At which pressure does the lattice parameter c of AlB3N4 (Imm2) come to 4.7027 Å, within 0.0010 Å? Runs with MACE-MPA-0+D3(BJ) in MACE were made to find out. No runs were possible between or beyond the listed settings, which were 0, 1.5, 3, 4.5 and 6 GPa.

The first run, at 6 GPa, gave 4.6748 Å.

The value so far was too low. Since pressure usually shortens the lattice parameters, the next run used 4.5 GPa, which gave 4.6814 Å.

A linear estimate from the last two runs put the target at about −0.3 GPa. The run was made at 0 GPa, the nearest available, and gave 4.7021 Å.

That met the target of 4.7027 Å within the tolerance, so the search stopped.